This section looks for one among 9 crystals of space group P2_1/m with a mean nearest-neighbour distance of 1.847 Å, within 0.030 Å. Candidates are calculated one at a time with PET-OMAD-S in UPET.

The mean atomic mass is already known for all candidates. It is given in the table below.

| candidate | mean atomic mass (u) |
|---|---|
| NiPtSiGe | 88.6 |
| GeSn2As4 | 87.1 |
| In6S7 | 70.3 |
| PdSnTe2 | 120.1 |
| Ge3C | 57.5 |
| GeSn2P4 | 62.0 |
| GeSn2N4 | 52.3 |
| GeSn | 95.7 |
| LaCN2Cl | 42.9 |

For crystals of space group P2_1/m, a higher mean atomic mass mostly goes with a larger mean nearest-neighbour distance. The search uses this as a guide.

The search starts with GeSn2As4. It gives 2.544 Å. Since this is too high, LaCN2Cl is chosen next. Its mean atomic mass, 42.9 u, is lower. It gives 1.850 Å. This meets the target of 1.847 Å: LaCN2Cl gives 1.850 Å. The search needed two runs.